### Which of the crystals that contain germanium reaches the wanted volume per atom

The question here is which of 10 crystals that contain germanium has a volume per atom of 12.4 Å³, within 0.2 Å³. The volume per atom was calculated with PET-OMat-S in UPET 0.3.1, for one candidate at a time. The mean atomic mass of every candidate is known in advance and is listed below.

\begin{tabular}{lr}
\hline
candidate & mean atomic mass (u) \\
\hline
Pt6Si3Ge (C2/m) & 133 \\
NbW2Si5Ge (Cm) & 75 \\
SrNi2Ge2 (I4/mmm) & 70 \\
VCo2SiGe (Cmcm) & 54 \\
Si3GeC2 (Cm) & 30 \\
NiIrRuGe (P4mm) & 106 \\
Mg4SiGeO8 (P3m1) & 23 \\
Mn2CoIrGe2 (P-6m2) & 84 \\
Ge2SiN4 (I-42d) & 33 \\
GeTeO4 (Cmmm) & 44 \\
\hline
\end{tabular}

For crystals that contain germanium, earlier results indicate that the volume per atom is mostly larger where the mean atomic mass is higher. The choice of candidates follows this trend.

For the first candidate, NbW2Si5Ge, the calculation yields a volume per atom of 14.3 Å³. The value lies above the target. A crystal with a lower mean atomic mass is therefore next: GeTeO4, whose mean atomic mass is 44 u. It gives 12.3 Å³. This crystal satisfies the target of 12.4 Å³, which ends the search.